# Candidates from crystals of two elements with a target minimum direct gap

Among 13 crystals of two elements, a minimum direct gap of 1.5 eV (tolerance 0.1 eV) is sought. Each candidate is calculated in turn with r2SCAN using GPAW.

From earlier calculations, the formation energy values are as follows.

| candidate | formation energy (eV/atom) |
|---|---|
| SiGe9 (Imm2) | 0.00 |
| KS (P-62m) | -1.13 |
| NaCl (rock salt) | -2.09 |
| RbH (rock salt) | -0.26 |
| Cu2O (Fd-3m) | -0.24 |
| CdS (NiAs type) | -0.69 |
| Si9Ge (I-4) | 0.00 |
| K3P (P6_3/mmc) | -0.35 |
| SiSn (Cm) | 0.13 |
| CuP2 (P2_1/c) | -0.16 |
| CdSb (Pbca) | -0.10 |
| Si3Sn (Fmm2) | 0.20 |
| Na2S3 (Cmc2_1) | -0.82 |

In earlier results for crystals of two elements, the minimum direct gap is mostly smaller when the formation energy is higher. This is used to choose the next candidate.

The first candidate is KS, with a calculated minimum direct gap of 2.1 eV.

The value is above the target, so Na2S3 comes next. Its formation energy, -0.82 eV/atom, is higher, and its result is 1.6 eV.

This crystal meets the criterion, so no further candidates are checked.